Among 8 crystals that contain selenium, one is sought whose elastic constant C33 equals 99 GPa, to within 1 GPa. Candidates are calculated one after another with PBEsol, using VASP.

Previous calculations have established the volume per atom of each candidate, and these values are summarized in the table.

| candidate | volume per atom (Å³) |
|---|---|
| Zn3CdSe4 (P-4m2) | 23.765 |
| InAgSe2 (R-3m) | 21.711 |
| Mg3Te2Se (P-3m1) | 23.870 |
| Zn2CdSe3 (I-4m2) | 24.280 |
| CaMoSe4 (I4_1/a) | 26.567 |
| Mg2CdTe2Se (P3m1) | 31.155 |
| MgZnSe2 (R3m) | 24.235 |
| Cd2SeS (P-4m2) | 26.471 |

Among crystals that contain selenium, previous calculations indicate that a larger volume per atom generally accompanies a lower elastic constant C33. The search is directed accordingly. Starting with CaMoSe4, the calculated elastic constant C33 amounts to 42 GPa. As the result is too low, InAgSe2 is chosen next, its volume per atom of 21.711 Å³ being smaller. It produces 99 GPa. InAgSe2 meets the target with a value of 99 GPa. The search required two runs.